# Finding the pressure that gives MnSe (rock salt) a set maximum atomic spin moment

The task is to set the pressure so that the maximum atomic spin moment of MnSe (rock salt) is 4.093 μB, give or take 0.006 μB. We use PBE calculations in FLEUR MaX-R8.1. Only the following settings are possible for the runs: 0, 2, 4 and 6 GPa.

We begin with a run at 0 GPa. It gives 4.178 μB.

The search started at one end of the range, and the result was too high. That leaves only the settings on one side. I chose 2 GPa for the next run. The result was 4.145 μB.

A straight line through the last two runs reaches the target at about 5.2 GPa. The nearest setting we can use is 6 GPa. It gives 4.080 μB.

The target falls between the runs at 2 GPa and 6 GPa. The next run is at 4 GPa, in between. It gives 4.112 μB.

4 GPa and 6 GPa are neighbouring settings. Their results enclose the target of 4.093 μB. Still, both miss the tolerance. The nearer result is for 6 GPa, at 4.080 μB. A straight line between them meets the target at about 5.2 GPa.